Here the search is over 16 crystals of two elements for a minimum direct gap of 3.4 eV, allowing 0.2 eV. The calculations are done one at a time with AM05 in Elk 10.4.9. All structures used here come from an earlier relaxation with PBEsol.

The table below lists the mean atomic mass of each candidate, which is known in advance.

<table>
<tr><th>candidate</th><th>structure</th><th>mean atomic mass (u)</th></tr>
<tr><td>SiO2</td><td>Fd-3m</td><td>20.0</td></tr>
<tr><td>AlP</td><td>wurtzite</td><td>29.0</td></tr>
<tr><td>TiO2</td><td>Fd-3m</td><td>26.6</td></tr>
<tr><td>TlBr</td><td>rock salt</td><td>142.1</td></tr>
<tr><td>Li2O</td><td>Pn-3m</td><td>10.0</td></tr>
<tr><td>ZnSe</td><td>P6_3mc</td><td>72.2</td></tr>
<tr><td>SnC</td><td>P6_3mc</td><td>65.4</td></tr>
<tr><td>ZrO2</td><td>P4_2/nmc</td><td>41.1</td></tr>
<tr><td>LuF3</td><td>ReO3 type</td><td>58.0</td></tr>
<tr><td>CdTe</td><td>zinc blende</td><td>120.0</td></tr>
<tr><td>LiCl</td><td>zinc blende</td><td>21.2</td></tr>
<tr><td>SnC</td><td>P3m1</td><td>65.4</td></tr>
<tr><td>BP</td><td>wurtzite</td><td>20.9</td></tr>
<tr><td>GeTe</td><td>rock salt</td><td>100.1</td></tr>
<tr><td>GaP</td><td>wurtzite</td><td>50.3</td></tr>
<tr><td>ZnO</td><td>zinc blende</td><td>40.7</td></tr>
</table>

In crystals of two elements, the mean atomic mass and minimum direct gap have tended to move in opposite directions in earlier results: a higher mean atomic mass mostly means a smaller minimum direct gap. That guides the search.

For the first calculation I took CdTe. The result is 0.7 eV.

This is too low. Going to a lower mean atomic mass leads to ZnSe, at 72.2 u, which gives 1.3 eV.

Too low, so the next choice is AlP, whose mean atomic mass is lower at 29.0 u. The result is 2.4 eV.

That falls short, so the next candidate is Li2O, with a lower mean atomic mass of 10.0 u. Its result is 3.3 eV.

That is within tolerance, so this crystal is the answer to the search.